Target: Debye temperature = 427 K ± 10 K. Candidates: 16 crystals of space group R-3m that contain phosphorus. Method: MACE-MPA-0 in MACE, one candidate per run. Known mean atomic mass of the candidates:

```
candidate  mean atomic mass (u)
Zr5P3C2                   57.31
In4AsP3                   78.39
Ge3Sn3P8                  58.70
Ga2AsP                    61.34
AuPO2                     64.99
LaCuPO                    62.36
GaP                       50.35
LaMgPO                    52.55
Ce2AsP                    96.53
Al2PN                     24.74
Li4HgP2                   41.47
Al2AsP                    39.96
Cd2PI                     95.67
LaCdPO                    74.57
SrAg4P2                   83.01
CaLaPO                    56.49
```

For crystals of space group R-3m that contain phosphorus, earlier results indicate that the Debye temperature is mostly lower where the mean atomic mass is higher. The search uses this as a guide.

Calculation begins with Cd2PI, which gives 166 K. Too low. Next: Li4HgP2, with a lower mean atomic mass (41.47 u). Result: 284 K. The value is below the target, which calls for a lower mean atomic mass. Al2PN, at 24.74 u, gives 470 K. The value is above the target, which calls for a higher mean atomic mass. Al2AsP, at 39.96 u, gives 431 K. The tolerance is met, and this crystal is the one looked for. The search took four runs.